I used LDA in GPAW 26.7.0 to find which of 11 films with (11-20) faces reaches an electron affinity of 3.455 eV. The tolerance was 0.080 eV, and each run covered one candidate. Before these calculations, the structures were relaxed with PBEsol.

I looked up the band gap for each candidate in earlier calculations. The table below lists them.

| candidate | crystal structure | film | band gap (eV) |
|---|---|---|---|
| AlAuTe2(11-20) | P3m1 | 6.6 Å | 0.5 |
| Cd3Hg2Ge5N10(11-20) | – | 8 Å, Hg at the surface | 0.3 |
| GaP(11-20) | wurtzite | 7.7 Å | 1.7 |
| Li2NbBiO6(11-20) | R-3 | 5.2 Å | 1.1 |
| ZnS(11-20) | wurtzite | 7.6 Å | 2.6 |
| Pb2SeS(11-20) | R-3m | 4.2 Å | 1.5 |
| GeSn(11-20) | P3m1 | 4.3 Å, H-capped | 1.5 |
| Pb2TeSe(11-20) | R-3m | 4.4 Å | 1.2 |
| B4PN3(11-20) | P3m1 | 4.0 Å | 0.2 |
| In2SbAs(11-20) | R3m | 6.7 Å | 0.2 |
| In3SbP2(11-20) | P3m1 | 4.3 Å | 1.6 |

Earlier results tell us something about films with (11-20) faces. When the band gap is larger, the electron affinity is mostly smaller. I relied on that.

1. I started with In2SbAs(11-20), which gives 4.747 eV.
2. Too high, so I picked Pb2TeSe(11-20), whose band gap is larger at 1.2 eV. Its result is 3.595 eV.
3. That is too high. So the next candidate has a larger band gap: GeSn(11-20), at 1.5 eV. It gives 3.473 eV.

That settles it, after three runs in total.